Here we search 10 crystals that contain sulfur for a bulk modulus of 47.7 GPa within 0.9 GPa. We run Stillinger-Weber calculations in LAMMPS, one candidate after the other. Before starting, it helps to look at what is already known. The mean nearest-neighbour distance of each candidate has been calculated before and is given below.

| candidate | structure | mean nearest-neighbour distance (Å) |
|---|---|---|
| ZnCdHgS3 | Imm2 | 2.44 |
| Zn6Se5S | P3m1 | 2.43 |
| Cd2Hg3Se2S3 | R3m | 2.56 |
| Cd5TeSe2S2 | I-4m2 | 2.60 |
| ZnCd4Se3S2 | Cm | 2.50 |
| Zn7HgSe7S | Pm | 2.44 |
| ZnHg2S3 | Imm2 | 2.41 |
| Cd4Hg4Te6SeS | Pmm2 | 2.68 |
| Hg4TeSeS2 | Pmm2 | 2.59 |
| Cd6TeSe2S3 | P3m1 | 2.57 |

The search is guided by a trend seen in earlier results for crystals that contain sulfur, where a larger mean nearest-neighbour distance mostly goes with a lower bulk modulus.

We start with ZnHg2S3. Its bulk modulus is 70.2 GPa. That is too high, so we turn to a crystal with a larger mean nearest-neighbour distance: Cd4Hg4Te6SeS, with 2.68 Å. It gives 45.0 GPa. To bring the result up, we pick a crystal with a smaller mean nearest-neighbour distance, namely Hg4TeSeS2 at 2.59 Å. The calculation gives 55.6 GPa. The result is above the target, so the next candidate should have a larger mean nearest-neighbour distance. We take Cd5TeSe2S2, whose mean nearest-neighbour distance is 2.60 Å, and get 53.1 GPa. After four runs, the search ends without a match. The results so far, together with the rule that guided the search, place the wanted crystal at a mean nearest-neighbour distance between 2.60 Å and 2.68 Å, but none of the untried candidates falls in that range. The closest result was that of Cd4Hg4Te6SeS, at 45.0 GPa.